# A numerical search through crystals that contain fluorine for a wanted minimum direct gap

Aim: a crystal among 12 crystals that contain fluorine with a minimum direct gap of 3.615 eV, within 0.200 eV. Method: PBE in FLEUR, one candidate at a time. For the structures, I used those obtained earlier by relaxation with LDA. Known beforehand is the mean atomic mass of each candidate, as listed here:

```
candidate         structure  mean atomic mass (u)
NaF               rock salt                 20.99
CsSrF3     cubic perovskite                 55.50
Cs2RbBiF6             Fm-3m                 67.43
Cs2HgF4              I4/mmm                 77.49
LiF             zinc blende                 12.97
RbF               rock salt                 52.23
BaCdSbF              P4/nmm                 97.62
Cs2InBiF6             Fm-3m                 70.36
BaClF          half-Heusler                 63.93
CsBiF6                  R-3                 56.98
GaTlF4                I-4m2                 58.35
NaBiF4                 R-3m                 51.33
```

Among crystals that contain fluorine, a higher mean atomic mass has mostly gone with a smaller minimum direct gap in earlier results. I let this guide my choice.

For the first candidate, Cs2RbBiF6, the result is 4.961 eV. The last value is too high. I continue with Cs2HgF4, whose mean atomic mass of 77.49 u is higher, and get 3.628 eV. That matches the target of 3.615 eV within the tolerance, and I stop after two runs.